# Finding the pressure that gives GeO2 (rutile) a chosen minimum direct gap

For GeO2 (rutile), we search for the pressure that brings the minimum direct gap to 3.62 eV, accepting any result within 0.03 eV. All runs use HSE06@PBE in GPAW. The crystal structures used here had been relaxed beforehand with PBEsol. Runs are available at 0, 4, 8 and 12 GPa and at no other settings.

At 0 GPa, the starting point, the calculation yields 3.42 eV. With the starting setting at the edge of what is available and its result below the target, the search can only proceed in one direction. It moves to 4 GPa, where the calculation returns 3.64 eV. That is within the tolerance, and the search stops here, after two runs in total. By interpolation between the runs, exactly 3.62 eV would fall at roughly 3.64 GPa.